The search is for one of 10 crystals of space group Pmc2_1 with a density of 2.734 g/cm³, give or take 0.200 g/cm³. Each candidate is calculated in turn with PBEsol in VASP.

What we already know is the mean atomic mass of each crystal:

```json
[
  {"candidate": "TiAl2Pt", "mean atomic mass (u)": 74.23},
  {"candidate": "CoCuSiGe", "mean atomic mass (u)": 55.80},
  {"candidate": "Al2PN", "mean atomic mass (u)": 24.74},
  {"candidate": "Pt2SiSn", "mean atomic mass (u)": 134.24},
  {"candidate": "PdPtSi2", "mean atomic mass (u)": 89.42},
  {"candidate": "PdIrSi2", "mean atomic mass (u)": 88.70},
  {"candidate": "Sn2TeSe", "mean atomic mass (u)": 111.00},
  {"candidate": "ZnCdO2", "mean atomic mass (u)": 52.45},
  {"candidate": "ScVSi2", "mean atomic mass (u)": 38.02},
  {"candidate": "HfTiBC", "mean atomic mass (u)": 62.29}
]
```

Earlier results for crystals of space group Pmc2_1 offer a useful guide: those with a higher mean atomic mass mostly have a higher density as well.

The first candidate is HfTiBC, with a density of 9.501 g/cm³. The value lies above the target. A crystal with a lower mean atomic mass should help, so Al2PN (24.74 u) is next, giving 2.790 g/cm³. That matches the target of 2.734 g/cm³, so this crystal is the one the search was after.